At which biaxial strain in the (0001) plane does the mean nearest-neighbour distance of TiSn2Se3S3 (P3m1) come to 2.5584 Å, within a tolerance of 0.0010 Å? This is established through calculations with r2SCAN+D3(BJ) using GPAW. Results can be obtained at -2.4, -1.6, -0.8 and 0 %, and at no other settings.

The starting point is -0.8 %, which gives 2.5728 Å. The result so far is too high. The relation that stretching a crystal usually moves its atoms apart determines the side on which the search continues, and the calculation at -2.4 % yields 2.5580 Å.

The value falls within the accepted tolerance, which brings the search to an end after two runs. An interpolation between the runs indicates that exactly 2.5584 Å corresponds to about -2.357 %.